To find out which strain along [0001] under uniaxial stress brought the density of NiTe2 (CdI2 type) to 8.193 g/cm³ (within 0.006 g/cm³), I did a series of calculations in Quantum ESPRESSO with LDA. Runs were possible at -3, -2, -1 and 0 % and at no other settings.

The first run, at 0 %, gave 8.112 g/cm³.

Since stretching a crystal usually lowers its density and the current value was too low, the next run went to −2 %. That run gave 8.195 g/cm³.

With 8.195 g/cm³ at −2 %, the target of 8.193 g/cm³ was met, after two runs.